At which pressure does the lattice parameter a of SiGe7 (Cm) reach 14.80 Å, within 0.01 Å? Calculations with PET-OMAD-S in UPET 0.3.1 answer this. Runs are possible only at 0, 1, 2 and 4 GPa.

The first run is at 2 GPa and gives 14.67 Å. So far the value is too low. It is known that pressure usually shortens the lattice parameters. This points to 1 GPa as the next setting. The result is 14.73 Å. Joined by a straight line, the last two runs reach the target at about -0.2 GPa. So the next run is at 0 GPa, the nearest setting available. It gives 14.80 Å. The result is close enough to the target. No further runs are needed.